The task is to find, among 13 bismuth-doped crystals, one with a change in volume per atom of 2.62 % within 0.20 %. Candidates are calculated one after another using r2SCAN in VASP. The table below lists the distance to the site's neighbours of every candidate, taken from earlier calculations.

```
candidate	crystal structure	defect	mean distance to neighbours (Å)
SiGe3	Cm	Bi-doped, cell of 36 atoms	2.694
PbTe	rock salt	Bi-doped, cell of 32 atoms	3.217
Ag3Au3Sn2	P-6m2	Bi-doped, cell of 24 atoms	3.086
SnSb	rock salt	Bi-doped, cell of 32 atoms	3.128
MgCdHg2Se4	Pmm2	Bi-doped, cell of 32 atoms	2.815
CdHgTeS	Pmm2	Bi-doped, cell of 32 atoms	2.887
HfTi2CN2	P-3m1	Bi-doped, cell of 24 atoms	2.379
Si2Ge3C	Cm	Bi-doped, cell of 36 atoms	2.313
SiGe2Sn3N8	Imm2	Bi-doped, cell of 28 atoms	2.292
SnPb4Te5	R-3m	Bi-doped, cell of 30 atoms	3.207
Hg4TeS3	P-43m	Bi-doped, cell of 32 atoms	2.777
HfSn3S8	R-3m	Bi-doped, cell of 24 atoms	2.720
CdTe	zinc blende	Bi-doped, cell of 32 atoms	2.844
```

In earlier results for bismuth-doped crystals, crystals with a larger distance to the site's neighbours have usually had a smaller change in volume per atom. The search makes use of this trend.

The search begins with Bi-doped SiGe2Sn3N8, for which the result is 4.59 %.

Too high. A larger distance to the site's neighbours should help, so Bi-doped SiGe3 is next, with a distance to the site's neighbours of 2.694 Å. It gives 2.71 %.

That is within the tolerance, so the search ends here after two runs.